### Finding the biaxial strain in the (0001) plane at which BeGeS3 (R3m) reaches a target mean nearest-neighbour distance

Using Quantum ESPRESSO with PBE+D3(BJ), we search for the biaxial strain in the (0001) plane that gives BeGeS3 (R3m) a mean nearest-neighbour distance of 2.207 Å, accepting any result within 0.002 Å of this value. Only the settings -2.4, -1.6, -0.8 and 0 % are admissible in the runs, which means that the search proceeds over these values alone.

The first run, at 0 %, gives 2.241 Å. As the current result is too high and stretching a crystal usually moves its atoms apart, the search continues on the side this indicates, with -0.8 %. That run gives 2.230 Å.

The linear estimate from the last two runs places the target at roughly -2.47 %, so the next run is made at -2.4 %, the nearest setting available. It gives 2.206 Å. Since this falls inside the tolerance, the search ends, after three runs in total.